# Estimated Vickers hardness across crystals of space group P3m1 that contain arsenic: a targeted search

This experiment searches 13 crystals of space group P3m1 that contain arsenic for an estimated Vickers hardness of 4.48 GPa, with a tolerance of 0.10 GPa. The estimated Vickers hardness of each candidate is obtained separately with MACE-MPA-0 in MACE. The table below lists the volume per atom of each candidate, taken from earlier calculations.

```
candidate,volume per atom (Å³)
GaAl3As4,23.6
Al4B4Sb5As3,21.7
AlGa3SbAs3,25.3
In6AsP2N3,21.2
AlGa5SbAs5,24.6
Al3AsP2,21.5
GaB2As2P,15.9
AlGa3Sb3As,28.4
Al2Ga6As7P,23.3
AlGa2As2N,18.8
In6SbAs5,30.8
Al4B4As3P5,16.9
GaB3As4,15.9
```

For crystals of space group P3m1 that contain arsenic, previous results show that the estimated Vickers hardness is mostly lower where the volume per atom is larger. The next candidate is chosen with this in mind. First to be calculated is Al4B4Sb5As3, with 4.64 GPa. The result exceeds the target. The next candidate therefore has a larger volume per atom: Al2Ga6As7P (23.3 Å³), which gives 5.10 GPa. The result for Al2Ga6As7P moved away from the target, contrary to the working rule, so the volume per atom is not all that counts. The search continues. Since the value lies above the target, AlGa5SbAs5 is chosen for its larger volume per atom of 24.6 Å³. Its result is 4.49 GPa. The result matches the target of 4.48 GPa, so this crystal is the one looked for, found after three runs.